Task: among 9 sheets that contain iodine, identify one whose band gap is 2.00 eV to within 0.20 eV. The band gap is obtained with LDA calculations in SIESTA, one crystal at a time. The following table lists the mean nearest-neighbour distance for each candidate, taken from earlier calculations.

| candidate | form | mean nearest-neighbour distance (Å) |
|---|---|---|
| CdI2 | parallel, I over Cd | 2.9545 |
| HfIN | single layer | 2.4157 |
| CrPI | turned 180°, P over a hollow | 2.4632 |
| PbI2 | turned 180°, I over I | 3.1896 |
| Y2C2IBr | 2 layers | 2.1954 |
| RbI | single layer | 3.5197 |
| InI | single layer | 3.1612 |
| ScPd5I2 | single layer | 2.7130 |
| KI | single layer | 3.3732 |

For sheets that contain iodine, earlier results show the band gap is mostly larger where the mean nearest-neighbour distance is larger. That points the way. Starting with RbI, the calculated band gap is 4.31 eV. Too high, so CdI2 is tried next, with its smaller mean nearest-neighbour distance of 2.9545 Å. Result: 2.14 eV. This is the crystal we were looking for, so the search ends here.